**Locating the pressure at which CaZn2 (Imma) attains a given volume per atom**

We seek the pressure at which the volume per atom of CaZn2 (Imma) equals 19.75 Å³ to within 0.05 Å³. The calculations use PBEsol as implemented in VASP. Runs are limited to 0, 1, 2 and 3 GPa, and no intermediate settings are available.

The initial calculation at 2 GPa yields 19.40 Å³. Physically, pressure lowers the volume per atom. As the value so far is too low, the next run was made with 1 GPa, which yields 19.73 Å³. This agrees with the target of 19.75 Å³ within the tolerance, and the search ends after two runs.